Calculations with PBE in GPAW 26.7.0 are used to determine the thickness of a film with (111) faces at which the mean nearest-neighbour distance of K (bcc) equals 4.4533 Å, within 0.0002 Å. Only a limited set of settings is available for the calculations, namely 7.6, 10.6, 13.6 and 16.6 Å.

A first run is made at 7.6 Å, and a value of 4.4716 Å is obtained. A result that is too high was obtained at the extreme setting used first. Hence only the settings on the remaining side need be considered. With 10.6 Å, the value 4.4688 Å is found. Since the last step did not go far enough, 13.6 Å is tried next, in the same direction. The result is 4.4537 Å. The target has been approached but not reached. Continuing in the same direction, 16.6 Å is chosen, and 4.4533 Å is obtained. The target of 4.4533 Å is thus met within the tolerance, and the search is complete after four runs.